### Finding the strain along [001] under uniaxial stress at which SnO2 (rutile) reaches a target volume per atom

At which strain along [001] under uniaxial stress the volume per atom of SnO2 (rutile) comes to 12.53 Å³, within 0.01 Å³, is settled here by calculations with PBE in VASP. Only the settings -3, -1.5, 0, +1.5 and +3 % were available for the runs.

A first run is made at 0 % and gives 12.59 Å³.

It is known that stretching a crystal usually gives it more volume. With the present value too high, the next run therefore uses −3 %, which yields 12.49 Å³.

The last two runs, joined by a straight line, place the target at about −1.8 %. At −1.5 %, the nearest setting to that, the result is 12.54 Å³.

With this value inside the tolerance, the search is complete after three runs.